The task was to find a crystal with a minimum direct gap of 1.29 eV, within 0.07 eV, among 10 crystals that contain arsenic. Calculations used r2SCAN0 in VASP, one crystal after another. The crystal structures had been relaxed with r2SCAN before these calculations.

The table below lists the known mean atomic mass of each candidate.

```
candidate            mean atomic mass (u)
Al2In4SbAs5 (Cm)                    84.13
Al3InAs4 (P-43m)                    61.93
In6Sb2AsP3 (P3m1)                   91.69
AlInAs2 (I-42d)                     72.91
AlGaInAs3 (P3m1)                    72.72
Al4AsP3 (Amm2)                      34.47
Ga4SbAs2P (P-42m)                   72.68
Al5Sb2As2P (R3m)                    55.92
AlGa2As3 (I-4m2)                    65.20
SrAl2As2 (P6_3/mmc)                 58.29
```

Earlier results for crystals that contain arsenic showed a pattern. Those with a higher mean atomic mass mostly had a smaller minimum direct gap. This guided the choice. First came AlGa2As3. Its minimum direct gap was 2.56 eV. Too high. The next candidate needed a higher mean atomic mass. In6Sb2AsP3 had 91.69 u and gave 0.69 eV. A linear estimate placed the target at a mean atomic mass of about 83.19 u. Among the remaining crystals, Al2In4SbAs5 was closest at 84.13 u. It came out at 1.33 eV. This was the one. It met the target of 1.29 eV, and the search ended after three runs.